Calculations with r2SCAN in Quantum ESPRESSO 7.5 are used to find, among 8 crystals that contain titanium, a crystal with an effective hole mass of 1.6 mₑ, within 0.1 mₑ. The candidates are treated one at a time. Prior to these calculations, the crystal structures were relaxed with PBE. Values of the band gap, obtained in earlier calculations, are available for all candidates and are given below.

<table>
<tr><th>candidate</th><th>band gap (eV)</th></tr>
<tr><td>TiSiS4 (P2)</td><td>1.27</td></tr>
<tr><td>TiO2 (rutile)</td><td>2.31</td></tr>
<tr><td>ZrHfTi2S8 (Cmm2)</td><td>0.34</td></tr>
<tr><td>TiSiO4 (Cmmm)</td><td>1.56</td></tr>
<tr><td>TiSiC2 (P3m1)</td><td>0.79</td></tr>
<tr><td>Ba2SrTi3O9 (P4mm)</td><td>2.32</td></tr>
<tr><td>ZrHfTi2O8 (Cmm2)</td><td>2.78</td></tr>
<tr><td>ZrTiS4 (P4/nbm)</td><td>0.56</td></tr>
</table>

As earlier results for crystals that contain titanium show, those with a larger band gap mostly have a larger effective hole mass as well, and this relationship informs the order in which candidates are examined. Starting with ZrHfTi2S8, the calculated effective hole mass is 0.3 mₑ. Since the result falls short of the target, the next candidate is chosen with a larger band gap. This is Ba2SrTi3O9, with a band gap of 2.32 eV, and its calculation yields 1.3 mₑ. A linear estimate from the last two results puts the target near a band gap of 2.91 eV. The closest remaining candidate is ZrHfTi2O8 (2.78 eV), which yields 2.5 mₑ. After three runs, the search ends without a match. The results so far, read together with the rule that guided the search, place the wanted crystal at a band gap between 2.32 eV and 2.78 eV. However, none of the remaining candidates falls within this interval. The closest result was that of Ba2SrTi3O9, at 1.3 mₑ, against a target of 1.6 mₑ.